### Density as a selection criterion for crystals of space group C2/m

Among 12 crystals of space group C2/m, the one with a density of 4.005 g/cm³, within 0.400 g/cm³, is sought. The density is calculated with r2SCAN in VASP for one candidate at a time. Before the search, the mean atomic mass of each candidate is already available, as shown in the following table.

| candidate | mean atomic mass (u) |
|---|---|
| HfNbN2 | 75 |
| W3Mo4 | 134 |
| Ta3NbN4 | 86 |
| ScAlN2 | 25 |
| Hf4Nb3C7 | 77 |
| Nb4W2C3 | 86 |
| TiTa5C6 | 85 |
| Mg2P2O7 | 20 |
| ZrHf2C3 | 81 |
| SnPb3S4 | 109 |
| ZrTiSi4 | 42 |
| Si3Pb | 73 |

In earlier results for crystals of space group C2/m, the density is mostly higher when the mean atomic mass is higher. The selection of candidates is based on this.

For ZrHf2C3, the first candidate, the calculated density is 10.593 g/cm³. The last result exceeds the target. A candidate with a lower mean atomic mass is therefore calculated: ScAlN2 (25 u), which yields 4.156 g/cm³. This is within the tolerance around the target of 4.005 g/cm³, so this crystal is the one sought. The search is ended after two runs.